Here the biaxial strain in its plane is varied until the mean nearest-neighbour distance of Bi2Sb4Te9 (single layer) lies within 0.0020 Å of 3.0317 Å. Every run uses PET-MAD-S 1.6+D3(BJ) and the program UPET. It should be borne in mind that the computations are limited to -2, -1, 0, +1 and +2 %.

The first run, at 0 %, gives 3.0239 Å.

Our value is too low at this stage. Since stretching a crystal usually moves its atoms apart, the next setting to try is +2 %, and it gives 3.0395 Å.

A straight line through the last two runs reaches the target at about +1.0 %. The nearest available setting is +1 %, which gives 3.0315 Å.

The value is now close enough to 3.0317 Å, and no further runs are needed.